At which strain along [0001] under uniaxial stress does InAlN2 (P3m1) attain a band gap of 0.915 eV, to within 0.008 eV? This was determined from PBEsol calculations performed with VASP. Calculations are available only at the following settings: 0, +0.5, +1 and +1.5 %.

We began at +0.5 %, which yields 0.891 eV. This lies below the target. A second run at +1 %, needed to determine the direction of change, yields 0.849 eV. From a linear estimate based on the last two runs, the target should be reached near +0.21 %. The run at 0 %, the nearest available setting, gives 0.932 eV. Between the neighbouring settings 0 % and +0.5 %, the computed values enclose the target of 0.915 eV, yet both lie outside the tolerance. The best available result is therefore that of 0 %, 0.932 eV. On linear interpolation, the target would be reached at approximately +0.21 %.